The aim was to find, among 13 crystals of space group P6_3mc, one whose maximum zone-centre phonon frequency without LO shift is 3141.9 cm⁻¹ to within 80.0 cm⁻¹, calculating candidates one after another with r2SCAN in the unnamed plane-wave code. Earlier calculations provide the volume per atom for the candidates, as summarised in the table.

```
candidate,volume per atom (Å³)
TiRuWC,12.7
CuSeCN,19.5
YGaCO,13.7
Zn2CdO3,13.2
YAlCO,13.4
CaCdGeP2,23.3
Al2InN3,12.1
NaHgP,25.5
YInCO,15.7
H4NF,10.1
CaInAsO,21.3
YScCO,15.4
CuCSN,17.0
```

Among crystals of space group P6_3mc, a larger volume per atom has mostly gone with a lower maximum zone-centre phonon frequency without LO shift in earlier results, and this guides which candidate to try. The search began with Al2InN3, with a result of 860.1 cm⁻¹. The value is below the target, and the next candidate therefore has a smaller volume per atom. For H4NF, with 10.1 Å³, the result is 3189.5 cm⁻¹. This is within the tolerance, so the crystal sought has been found after two runs.